The aim is to find the strain along [001] under uniaxial stress at which the mean nearest-neighbour distance of Sn5Te4S (I4/mmm) reaches 3.081 Å, within 0.002 Å. Calculations with PBE in VASP 6.6.1 are used to answer this. Calculations are available only at the settings -1.5, -0.75, 0, +0.75 and +1.5 %.

The search begins at -0.75 %, where the result is 3.051 Å. It is established that stretching a crystal usually moves its atoms apart. Since the value so far is too low, the search moved to 0 %, where the calculation gave 3.066 Å. The last two results, joined by a straight line, point to about +0.75 %. Since the nearest available setting is +0.75 %, the next run is made there. It gives 3.075 Å. A straight line through the last two runs reaches the target at about +1.25 %. The nearest available setting is +1.5 %, which gives 3.080 Å. This meets the target of 3.081 Å within the tolerance, and the search concludes after four runs.

For reference, the runs described above are given below in the order in which they were made.

| strain (%) | mean nearest-neighbour distance (Å) |
|---|---|
| -0.75 | 3.051 |
| 0 | 3.066 |
| 0.75 | 3.075 |
| 1.5 | 3.080 |